This section determines the share of Ba replaced by Ca that brings the density of BaTiO3 (cubic perovskite) to 5.89 g/cm³, to within 0.10 g/cm³, using PBE as implemented in Quantum ESPRESSO. Calculations are available only at the settings 0, 25, 50, 75 and 100 %.

Starting at 50 %, the calculation produces 4.95 g/cm³. The value is below the target, and one result alone does not indicate the direction to go. A second run at 100 % gives 3.85 g/cm³. A straight line fitted to the previous two runs crosses the target at about 7 %. The next calculation uses the closest available setting, 0 %, and yields 5.93 g/cm³. This is close enough to the target of 5.89 g/cm³, and the search stops.